## Looking through crystals of three elements for a given maximum zone-centre phonon frequency without LO shift

Among 17 crystals of three elements, which one has a maximum zone-centre phonon frequency without LO shift of 386.9 cm⁻¹ to within 20.0 cm⁻¹? We calculate the maximum zone-centre phonon frequency without LO shift with PET-OMat-S in UPET 0.3.1, taking one candidate at a time.

The mean atomic mass of each candidate is already known and is listed in the table below.

\begin{tabular}{lr}
\hline
candidate & mean atomic mass (u) \\
\hline
WSiGe (Cmcm) & 94.85 \\
Hf2TaC3 (Immm) & 95.66 \\
Ta3WMo3 (R3m) & 144.93 \\
GaInN2 (P-4m2) & 53.14 \\
V2FeAu (P4/mmm) & 88.67 \\
GdScSi2 (Amm2) & 64.59 \\
NiAg2Sn (Heusler) & 98.29 \\
Hf2VC3 (C2/m) & 73.99 \\
MnFe2Pt3 (P4/mmm) & 125.31 \\
TaPt2Si3 (Pmc2\_1) & 109.23 \\
NbWSi4 (C2/m) & 64.85 \\
CrMoN2 (Pmm2) & 43.99 \\
Gd2Ti2O7 (Fd-3m) & 47.48 \\
ZrCrN2 (P-3m1) & 42.81 \\
Zr3TiN2 (Amm2) & 58.26 \\
Ca3Mn2O8 (R-3m) & 27.55 \\
CaCuBi (Pnma) & 104.20 \\
\hline
\end{tabular}

To guide the choice, we rely on earlier results for crystals of three elements: in these, a higher mean atomic mass is mostly found together with a lower maximum zone-centre phonon frequency without LO shift.

We begin with Zr3TiN2, whose maximum zone-centre phonon frequency without LO shift comes out at 507.5 cm⁻¹. Too high. Following the rule of thumb, we move to a higher mean atomic mass and calculate Hf2VC3 (73.99 u), which gives 740.8 cm⁻¹. Here the rule of thumb fails, since Hf2VC3 lies further from the target than before. Other factors besides the mean atomic mass play a part, and the search continues. Since the value is too high, we choose MnFe2Pt3, which has a higher mean atomic mass of 125.31 u. The calculation yields 241.1 cm⁻¹. A linear estimate based on the last two points places the target at a mean atomic mass of roughly 110.34 u. We therefore calculate TaPt2Si3, whose mean atomic mass of 109.23 u is closest, and obtain 389.6 cm⁻¹. With this value inside the tolerance, the search is complete after four runs, and this crystal is the one sought.